Elastic constant C12 across crystals that contain niobium: search for a target value

Using UPET with PET-OMat-S, candidates from 13 crystals that contain niobium are calculated one by one until one has an elastic constant C12 of 101 GPa within 5 GPa. Known values of the volume per atom, from earlier calculations, for each candidate:

```json
[
  {"candidate": "Sr2ZrNbO6", "structure": "P4/mmm", "volume per atom (Å³)": 14.1},
  {"candidate": "ZrNb2CN2", "structure": "I4/mmm", "volume per atom (Å³)": 11.6},
  {"candidate": "TiNb3C2N2", "structure": "R3m", "volume per atom (Å³)": 11.0},
  {"candidate": "SrNbO3", "structure": "cubic perovskite", "volume per atom (Å³)": 13.7},
  {"candidate": "ScNbInC", "structure": "P-6m2", "volume per atom (Å³)": 17.1},
  {"candidate": "TaNbRu2", "structure": "P4mm", "volume per atom (Å³)": 16.2},
  {"candidate": "TaNbC", "structure": "P-3m1", "volume per atom (Å³)": 14.1},
  {"candidate": "NbWSi2", "structure": "R-3m", "volume per atom (Å³)": 16.5},
  {"candidate": "NbNi4Sn", "structure": "F-43m", "volume per atom (Å³)": 13.3},
  {"candidate": "TiNb3Al2Rh6", "structure": "P-3m1", "volume per atom (Å³)": 15.4},
  {"candidate": "Nb3VWC5", "structure": "R3m", "volume per atom (Å³)": 10.8},
  {"candidate": "TiNbN2", "structure": "P-6m2", "volume per atom (Å³)": 10.5},
  {"candidate": "Nb3V3Fe2", "structure": "R3m", "volume per atom (Å³)": 14.4}
]
```

Guiding the choice is a trend from earlier results for crystals that contain niobium: those with a larger volume per atom mostly have a lower elastic constant C12.

A first calculation, for TiNbN2, returns 151 GPa. Above target, so the search moves to a larger volume per atom: NbNi4Sn at 13.3 Å³ gives 157 GPa. The result for NbNi4Sn moved away from the target, against the rule of thumb, so volume per atom is not all that counts. The search goes on. Since the result exceeds the target, TaNbRu2 follows, with a larger volume per atom of 16.2 Å³, and yields 142 GPa. That is too high, so a crystal with a larger volume per atom is next: ScNbInC, whose volume per atom is 17.1 Å³. It gives 70 GPa. Linear estimate: a volume per atom near 16.7 Å³. The closest remaining candidate is NbWSi2 at 16.5 Å³, which yields 103 GPa. That matches the target of 101 GPa, so this is the crystal the search was looking for. Total: five runs.